We want the number of layers at which the minimum direct gap of SnSeS (P3m1) comes to 0.7 eV, give or take 0.1 eV, and we are finding it with LDA in VASP 6.6.1. The available settings are 1, 2, 3 and 5 layers, and nothing in between can be run.

At 3 layers, the starting point, the result is 1.0 eV.

Since the value is too high and one run can't show the direction, we checked 5 layers as well, which gives 0.7 eV. With that inside the tolerance, we can stop. The search used two runs altogether.